**Finding the thickness of a film with (110) faces that gives VMn2Al (Heusler) a chosen surface energy**

Using MACE-MPA-0 in MACE 0.3.16, we look for the thickness of a film with (110) faces that brings the surface energy of VMn2Al (Heusler) to 2.255 J/m², within 0.004 J/m². Keep in mind that the settings are fixed in advance. Only 4.1, 6.1, 8.1 and 10.1 Å can be used.

The first run, at 8.1 Å, gives 2.328 J/m².

The value is above the target. With only one run, the direction is not yet known, so we try 6.1 Å next, which gives 2.319 J/m².

That step was in the right direction, but short of the target. A run further on, at 4.1 Å, gives 2.256 J/m².

This meets the tolerance, and the search finishes.